### Finding a crystal with a specified formation energy among crystals that contain titanium

Among 11 crystals that contain titanium, we seek one with a formation energy of -0.402 eV/atom within 0.100 eV/atom. The calculations use WC as implemented in SIESTA, one candidate at a time.

The following table lists the mean nearest-neighbour distance of every candidate from earlier calculations.

```
candidate           mean nearest-neighbour distance (Å)
Hf2TiSiO8 (Pm)                                     1.92
Mg2TiGeO6 (C2/m)                                   1.96
La2TiBiO6 (P4/mmm)                                 2.17
Sr2TiNbO6 (P4/mmm)                                 2.13
BaTiO3 (R3m)                                       2.07
Ba2ZrTiO6 (P4mm)                                   2.14
TiNbPb2O6 (P4/mmm)                                 2.14
ZrTiPd2Si4 (Pm)                                    2.48
Ba4TiSnO8 (C2/m)                                   2.20
Ti3Au (Pm-3n)                                      2.60
Zr2HfTiO8 (C222)                                   2.01
```

Earlier results for crystals that contain titanium show that a larger mean nearest-neighbour distance mostly goes with a higher formation energy. This trend guides the choice of candidates. The first candidate is Hf2TiSiO8. Its formation energy comes out as -3.344 eV/atom. Since the value is below the target, we try ZrTiPd2Si4, with a larger mean nearest-neighbour distance of 2.48 Å. This gives -0.565 eV/atom. The value lies below the target, so we move to a larger mean nearest-neighbour distance. Ti3Au has 2.60 Å and gives -0.402 eV/atom. The target, -0.402 eV/atom, is thus met by this crystal. In total the search took three runs.